**Single layers screened for a target minimum direct gap**

Which of the 9 single layers reaches a minimum direct gap of 1.26 eV, within 0.08 eV? The candidates are calculated in turn with SCAN, using VASP.

The following table gives the mean nearest-neighbour distance of the candidates, as obtained in earlier calculations.

| candidate | mean nearest-neighbour distance (Å) |
|---|---|
| MgAl2S4 | 2.257 |
| ZrHfSe4 | 2.667 |
| GaS | 2.331 |
| SnSe2 | 2.715 |
| MoTe2 | 2.708 |
| BiSbTeSe2 | 2.906 |
| GeSb2Te4 | 2.986 |
| GaN | 1.839 |
| CdO | 2.268 |

Earlier results for single layers show that those with a larger mean nearest-neighbour distance mostly have a smaller minimum direct gap. This guides the choice of the next candidate.

1. For MgAl2S4, taken first, the result is 2.87 eV.
2. Since the value lies above the target, GeSb2Te4 follows, with its larger mean nearest-neighbour distance of 2.986 Å. It yields 0.81 eV.
3. The last two results indicate, by a linear estimate, a mean nearest-neighbour distance of roughly 2.827 Å. Among those left, BiSbTeSe2 with 2.906 Å is nearest, and its result is 1.27 eV.

The result falls within the tolerance, and the search among the crystals stops here after three runs.